The question is which of 13 crystals that contain calcium has a formation energy of -0.8921 eV/atom within 0.1000 eV/atom. To answer it, we calculate the formation energy with PBE in VASP, taking the candidates one by one.

The table below lists the mean atomic mass of every candidate, which is known in advance.

| candidate | structure | mean atomic mass (u) |
|---|---|---|
| CaZrAl2O6 | I-42m | 28.13 |
| Ca2VAsO6 | I4/m | 30.20 |
| CaFe4Sb12 | Im-3 | 101.45 |
| Ca3Ni4Ge4 | I-43m | 58.68 |
| CaZrS3 | Pnma | 45.50 |
| Ca2Hf3PbO9 | P4/mmm | 64.45 |
| Ca3Zn2Co2P4 | P-3m1 | 44.80 |
| Cs5Ca2As3 | I4/mmm | 96.95 |
| CaZn5O6 | Cm | 38.58 |
| Ca2AgAuP2 | P-6m2 | 74.49 |
| CaFe10Si2 | P4/nmm | 50.36 |
| SrCaTi2O6 | Cmmm | 31.94 |
| CaYAgGe | C2/m | 77.37 |

Among crystals that contain calcium, a higher mean atomic mass has mostly gone together with a higher formation energy in earlier results. We use this trend to decide which candidate to try next. For the first candidate, SrCaTi2O6, the formation energy comes to -3.1401 eV/atom. To raise the result, a candidate with a higher mean atomic mass is selected: CaYAgGe (77.37 u), giving -0.4946 eV/atom. If we draw a straight line through the last two results, the target falls at a mean atomic mass of roughly 70.54 u. The closest remaining candidate is Ca2AgAuP2, at 74.49 u, which yields -0.8240 eV/atom. The result lies close enough to the target of -0.8921 eV/atom, and this crystal is therefore the one sought.